### Which of the crystals that contain selenium has the wanted minimum direct gap

This record follows a search through 9 crystals that contain selenium for a minimum direct gap of 2.3 eV, within 0.1 eV. Each candidate is calculated in turn with HSE06@PBE, using GPAW. The structures used here are not relaxed with the same method. They were relaxed earlier with PBE.

Before the search, we already know the mean atomic mass of each candidate, as listed below.

\begin{tabular}{lrr}
\hline
candidate & structure & mean atomic mass (u) \\
\hline
GePSe3 & P2\_1/c & 68.10 \\
BaPbSeS & R3m & 113.89 \\
SrSe & rock salt & 83.30 \\
Mg3Cd3SeS5 & P3m1 & 54.12 \\
Bi2Sb2Te3Se3 & Cm & 128.12 \\
Pb4TeSe2S & Pm & 143.30 \\
GeSnTeSe & R3m & 99.48 \\
SrAgSeBr & P4/nmm & 88.59 \\
SrAgHSe & P4/nmm & 68.87 \\
\hline
\end{tabular}

We rely on a trend seen in earlier results for crystals that contain selenium. Those with a higher mean atomic mass mostly have a smaller minimum direct gap.

We start with SrAgHSe. Its minimum direct gap is 2.1 eV. Since the value falls short of the target, GePSe3 was taken next because of its lower mean atomic mass of 68.10 u. The result is 2.3 eV. The search therefore ends with this crystal.